Goal: find the share of Bi replaced by Sb at which the lattice parameter c of BiS2 (C2/m) reaches 11.6890 Å, within 0.0300 Å. Calculations with HSE06+D3 in VASP. The available settings are 0, 25, 50, 75 and 100 %, and no others can be run.

At 50 % the result is 11.6072 Å. Result too low, direction unknown. At 100 %: 11.8115 Å. A straight line through the last two runs reaches the target near 70 %. Nearest available setting 75 % gives 11.7342 Å. The search ends without a match. The target of 11.6890 Å falls between the results for 50 % and 75 %, two neighbouring settings, and both miss the tolerance. 75 % comes closest, with 11.7342 Å. Linear interpolation puts the target near 66 %.

For reference, the full sequence of runs is collected in the following table.

```
share replaced (%),c (Å)
50,11.6072
100,11.8115
75,11.7342
```